A minimum direct gap of 0.893 eV, within 0.100 eV, is the target. The 8 candidates are crystals of four elements, and each is calculated individually with PBE in Quantum ESPRESSO 7.5.

For each candidate, the volume per atom is available from earlier calculations. The table that follows gives these values.

| candidate | structure | volume per atom (Å³) |
|---|---|---|
| Mg2GeSn2O8 | C2/m | 12.2 |
| Li2TaNbO6 | Pmm2 | 12.7 |
| Cs2InAgCl6 | Fm-3m | 30.2 |
| LaSc2BiO6 | I-42m | 13.4 |
| MgTi2ZnO6 | R3 | 10.6 |
| BeCdSi2P4 | I-4 | 19.2 |
| Zr2HfTiS8 | P-4m2 | 20.2 |
| CaLiGaF6 | P-31c | 12.7 |

For crystals of four elements, earlier results link volume per atom and minimum direct gap. Those with a larger volume per atom mostly have a smaller minimum direct gap. This relation guides the choice. The first candidate, Mg2GeSn2O8, gives 2.259 eV. Since the result lies above the target, a crystal with a larger volume per atom is taken next: Zr2HfTiS8, at 20.2 Å³, which gives 0.359 eV. A straight line through the last two results puts the target at a volume per atom of about 18.0 Å³. Of the crystals left, BeCdSi2P4 comes nearest (19.2 Å³) and gives 1.445 eV. The search ended after three runs without a match. The results so far and the rule that guided the search place the wanted crystal at a volume per atom between 19.2 Å³ and 20.2 Å³. None of the untried candidates has a volume per atom in that interval. The closest result was that of Zr2HfTiS8, at 0.359 eV.